Finding a crystal with a chosen mean nearest-neighbour distance among crystals that contain phosphorus

Which of these 13 crystals that contain phosphorus has a mean nearest-neighbour distance of 2.4091 Å, within 0.0300 Å? The mean nearest-neighbour distance is calculated for one candidate at a time with PET-MAD-S 1.6 in UPET 0.3.1. The table below gives the mean atomic mass of each candidate, which is known beforehand.

```
candidate           mean atomic mass (u)
GaIn2AsP2 (Imm2)                   72.71
MgCdGe2P4 (I-4)                    50.73
MgGeP2 (Pna2_1)                    39.72
Al4B2P5N (P1)                      24.87
AuHgPbP2 (Cm)                     133.34
Al5As2P3 (I-4m2)                   37.77
Ga2InB3P3N3 (P31m)                 35.14
GaB4P2N3 (R3m)                     21.69
NbPS (Immm)                        51.98
B5PN4 (R3m)                        14.11
GaB3P4 (P-43m)                     28.26
Na3P (P6_3/mmc)                    24.99
Al6AsP5 (Cm)                       32.64
```

We can use a trend seen before in crystals that contain phosphorus: a higher mean atomic mass mostly comes with a larger mean nearest-neighbour distance. It points to the next candidate.

First up is NbPS, with a mean nearest-neighbour distance of 2.4706 Å. The last result sits above the target. Next comes MgCdGe2P4, with its lower mean atomic mass of 50.73 u, and it gives 2.3916 Å. That matches 2.4091 Å within the tolerance, so this is our crystal.